The exercise asked at which strain along [100] under uniaxial stress the volume per atom of Sr4Ti3O10 (I4/mmm) reached 12.851 Å³, within 0.010 Å³. Calculations with PET-OMat-S in UPET were used to answer it. Calculations were limited to the settings -1.6, -0.8, 0, +0.8 and +1.6 %.

The first run, at 0 %, gave 12.963 Å³. The result so far was too high. Since stretching a crystal usually gives it more volume, the next run used -1.6 %, which gave 12.855 Å³. This was within the tolerance of the target, and the search ended after two runs.